## A wanted minimum direct gap among crystals of space group Imm2

Among 9 crystals of space group Imm2, the one with a minimum direct gap of 0.32 eV, within 0.05 eV, is sought. The minimum direct gap is calculated for one candidate at a time, with PBEsol in the unnamed plane-wave code.

Values of formation energy from earlier calculations are available for all candidates. They are shown here.

| candidate | formation energy (eV/atom) |
|---|---|
| Be4HgSe4S | -0.6746 |
| Al2GaB2As5 | -0.0839 |
| Ga5AsP3N | -0.2879 |
| Sc2GeTe2Se2 | -0.9935 |
| Al5As4P | -0.4638 |
| AlIn2SbP2 | -0.1857 |
| NaLaZr2O6 | -3.2358 |
| Al2Ga2InAs5 | -0.3271 |
| Sc3GaInN5 | -1.1892 |

For crystals of space group Imm2, earlier results indicate that a higher formation energy mostly goes with a smaller minimum direct gap. The candidates are chosen with this in mind.

The first candidate is Ga5AsP3N. Its minimum direct gap comes out as 0.46 eV.

The result is too high. A higher formation energy is therefore sought. AlIn2SbP2 is chosen (-0.1857 eV/atom), and it gives 0.30 eV.

With this crystal, the search is complete after two runs.